### Locating the biaxial strain in the (110) plane at which Sc3AlInN5 (I4mm) attains a prescribed volume per atom

For Sc3AlInN5 (I4mm), the aim is to find the biaxial strain in the (110) plane at which the volume per atom comes to 11.33 Å³ within 0.02 Å³. Calculations with PBEsol, carried out in VASP, settle the matter. Runs are possible at no settings other than 0, +1, +2 and +3 %, so the question can be answered only to within the spacing of this set.

At 0 %, the starting point, the result is 11.03 Å³. It is known that stretching a crystal usually gives it more volume. With the current value too low, this fixes the side on which the search must continue, and the run with +2 % returned 11.34 Å³.

The value is within the tolerance, so the search stops at this point. Interpolating between the runs, one would reach exactly 11.33 Å³ at about +1.94 %.